Finding the biaxial strain in the (001) plane at which In8AsP7 (Fmm2) reaches a target minimum direct gap

To find the biaxial strain in the (001) plane that gives In8AsP7 (Fmm2) a minimum direct gap of 0.213 eV (within 0.010 eV), I ran a series of PBEsol calculations in GPAW 26.7.0. The set of settings is fixed at -1, 0, +1 and +2 %, and runs outside that set are not possible.

I started at -1 %, which gives 0.443 eV. At an end of the range, the first value was too high. There is nothing further out to try, so the search steps inward to +1 %, where the value is 0.324 eV.

Fitting a straight line to the last two runs gives roughly +2.9 %. Taking the nearest available setting, +2 %, the result is 0.216 eV. This result is close enough to 0.213 eV, and the search ends after three runs.